### Tuning the density of CrC (rock salt) by biaxial strain in the (001) plane

CrC (rock salt): which biaxial strain in the (001) plane gives a density of 6.631 g/cm³, to within 0.020 g/cm³? Calculations with PBEsol in VASP should answer this. Calculations are limited to the settings -3, -2, -1 and 0 %.

Starting at -2 % gives 6.674 g/cm³. The result is too high, and stretching a crystal usually lowers its density. Moved to -1 % accordingly, which gives 6.576 g/cm³. The target of 6.631 g/cm³ lies between the results of the neighbouring settings -2 % and -1 %. Both fall outside tolerance, so the search stops here. -2 % is the nearer, at 6.674 g/cm³. A straight line between them meets the target at roughly -1.6 %.